The task: find the biaxial strain in the (0001) plane at which Al5GaIn2N8 (P3m1) has a density of 4.596 g/cm³, give or take 0.010 g/cm³. Each trial is a PBE calculation run in VASP. For this exercise, a calculation can be done at -1.6, -0.8, 0, +0.8 and +1.6 %, but not in between or beyond these values.

The first run, at +0.8 %, gives 4.650 g/cm³. With the result too high, we use a piece of physics: stretching a crystal usually lowers its density. That puts the next setting at +1.6 %, and the calculation gives 4.598 g/cm³. This is within the tolerance, so the search ends here.